Among 11 crystals that contain sulfur, I'm looking for one whose minimum direct gap comes to 6.852 eV, within 0.090 eV. Method: LAK in VASP, one candidate per run. All structures come from an earlier relaxation with r2SCAN. Known mean atomic mass for all candidates:

| candidate | structure | mean atomic mass (u) |
|---|---|---|
| NbTlS3 | Pnma | 78.7 |
| MgHg2S3 | P3m1 | 86.9 |
| Zn5Te4S | R3m | 86.9 |
| Na3AsS4 | I-42m | 34.0 |
| Cd5Te4S | R3m | 110.5 |
| Zr3HfS8 | Amm2 | 59.1 |
| MgSO4 | Cmcm | 20.1 |
| SnS | Pnma | 75.4 |
| Hg5PbSe3S3 | Cm | 128.6 |
| TiPbSO2 | P4/mmm | 63.8 |
| Ag3PS4 | Pmn2_1 | 60.4 |

Among crystals that contain sulfur, a higher mean atomic mass has mostly gone with a smaller minimum direct gap in earlier results, so the search uses that as a guide.

Candidate 1 is Ag3PS4, with a minimum direct gap of 1.944 eV.

The result is below the target, so the next candidate should have a lower mean atomic mass. Na3AsS4 has 34.0 u and comes out at 2.926 eV.

Too low. Going to a lower mean atomic mass, I picked MgSO4 (20.1 u), which gives 6.792 eV.

That is the one. Finished after three runs.